## A target Debye temperature among crystals of space group I-42m

Among 9 crystals of space group I-42m, the task is to find a crystal whose Debye temperature is 219.71 K to within 10.00 K. The Debye temperature is calculated with PBEsol, in VASP, candidate by candidate. The mean atomic mass of each candidate is already known and is listed below.

```
candidate   mean atomic mass (u)
Li2CdSnS4                   46.7
Ga4AsP3                     55.8
Li3NbO8                     20.1
Al4AsP3                     34.5
Mg2GaAgSe4                  67.8
RbAg2PS4                    57.6
B4AsP3                      26.4
GaAgHg2Se4                 111.8
In4AsP3                     78.4
```

Among crystals of space group I-42m, a higher mean atomic mass has mostly gone with a lower Debye temperature in earlier results. The choice follows this. Starting with Li3NbO8, the calculated Debye temperature is 460.66 K. Above target. Next is Li2CdSnS4, whose mean atomic mass is higher, at 46.7 u. It returns 253.27 K. By a linear estimate, the target corresponds to a mean atomic mass of about 51.0 u. Of the remaining candidates, Ga4AsP3 is closest at 55.8 u. Its result is 404.36 K. The result for Ga4AsP3 moved away from the target, against the rule of thumb, so the mean atomic mass is not all that counts. The search continues. As the value is above the target, Mg2GaAgSe4 is chosen next for its higher mean atomic mass of 67.8 u. It yields 217.80 K. The search ends with this crystal, which meets the target after four runs.